**Finding a target formation energy among crystals that contain titanium**

We search 13 crystals that contain titanium for a formation energy of -3.3946 eV/atom within 0.1000 eV/atom, running r2SCAN in VASP 6.6.1 on one candidate after another.

For each candidate, the volume per atom is known from earlier calculations and appears in the following table.

<table>
<tr><th>candidate</th><th>structure</th><th>volume per atom (Å³)</th></tr>
<tr><td>Zr3TiN4</td><td>I4/mmm</td><td>11.5</td></tr>
<tr><td>ZrTiO4</td><td>P-4m2</td><td>10.6</td></tr>
<tr><td>TiRuTe</td><td>half-Heusler</td><td>19.0</td></tr>
<tr><td>TiInN2</td><td>P4/nmm</td><td>11.2</td></tr>
<tr><td>Ti2W3Si4</td><td>C2/m</td><td>14.5</td></tr>
<tr><td>Ti3Mo4</td><td>C2/m</td><td>15.9</td></tr>
<tr><td>Ti3TaSi8</td><td>C222</td><td>14.1</td></tr>
<tr><td>HfTiNbN3</td><td>P-3m1</td><td>10.6</td></tr>
<tr><td>TiTaC2</td><td>P-6m2</td><td>11.8</td></tr>
<tr><td>TiAl2W</td><td>I4/mmm</td><td>15.4</td></tr>
<tr><td>Hf2Ti2NbC3N2</td><td>Imm2</td><td>11.0</td></tr>
<tr><td>TiNbC2</td><td>Fd-3m</td><td>10.7</td></tr>
<tr><td>La2Ti2O7</td><td>Fd-3m</td><td>12.9</td></tr>
</table>

Earlier results for crystals that contain titanium show that a larger volume per atom mostly goes with a higher formation energy. This guides the choice of the next candidate.

1. First, TiInN2 yields -0.8049 eV/atom.
2. To bring the value down, we pick a crystal with a smaller volume per atom, ZrTiO4 at 10.6 Å³. It gives -3.4532 eV/atom.

That result matches the target within the tolerance, and this crystal is the one the search looks for.